Finding the share of Zr replaced by Hf that gives Zr2Ga (I4/mcm) a chosen volume per atom

The share of Zr replaced by Hf is varied until the volume per atom of Zr2Ga (I4/mcm), calculated with PET-OMAD-S in UPET, lies within 0.030 Å³ of 19.287 Å³. The choice is limited to 0, 25, 50, 75 and 100 %, since runs are possible only there.

Starting at 0 %, the value is 19.705 Å³. At the first setting, which lies at one end of those available, the value is too high. It follows that the next candidate is 25 %. This run gives 19.562 Å³. By a straight line through the last two points the target lies at about 73 %. The run at 75 %, nearest to it, gives 19.274 Å³. At 75 %, with 19.274 Å³, the target of 19.287 Å³ is met after three runs.